The target is a volume per atom of 14.373 Å³ for MoSi2 (P6_222), with a tolerance of 0.100 Å³. We vary the share of Si replaced by Ge and compute each setting with r2SCAN in VASP 6.6.1. Runs are possible only at 0, 33.3, 50, 83.3 and 100 %, and the search therefore stays within this set.

The first run, at 100 %, gives 15.042 Å³.

An extreme setting opens the search, and its result exceeds the target. The remaining candidates therefore all lie on one side. The protocol now runs 50 % and records 14.167 Å³.

Since the results at 50 % and 100 % bracket the target, we choose 83.3 %, which lies in between, and obtain 14.753 Å³.

Between the adjacent settings 50 % and 83.3 % the result passes the target of 14.373 Å³, but neither value is close enough. The best available is 50 %, which gives 14.167 Å³. A linear estimate puts the target at about 62 %.